## Matching a required elastic constant C11 within crystals of space group P6_3/mmc that contain carbon

Which of 9 crystals of space group P6_3/mmc that contain carbon has an elastic constant C11 of 235.05 GPa within 4.00 GPa? Candidates are calculated one at a time with SevenNet-0 in SevenNet.

Volume per atom for each candidate, from earlier calculations:

| candidate | volume per atom (Å³) |
|---|---|
| Zr2AlC | 17.592 |
| Zr2SnC | 18.274 |
| TaW3C2 | 12.837 |
| Zr2CO | 12.822 |
| Zr2TlC | 18.946 |
| Zr2InC | 18.580 |
| Ti2Mo2SiC3 | 11.761 |
| Zr2TiC | 17.391 |
| Zr2GaC | 17.401 |

Among crystals of space group P6_3/mmc that contain carbon, volume per atom and elastic constant C11 mostly move in opposite directions in earlier results: a larger volume per atom goes with a lower elastic constant C11. The search uses this.

Starting with Zr2InC, the calculated elastic constant C11 is 172.21 GPa.

The last value is too low. Moving to a smaller volume per atom, the next candidate is Zr2TiC, with 17.391 Å³. It gives 179.99 GPa.

To raise the value, a crystal with a smaller volume per atom is taken: TaW3C2, at 12.837 Å³. Its result is 237.81 GPa.

This crystal is the one sought. The search is complete.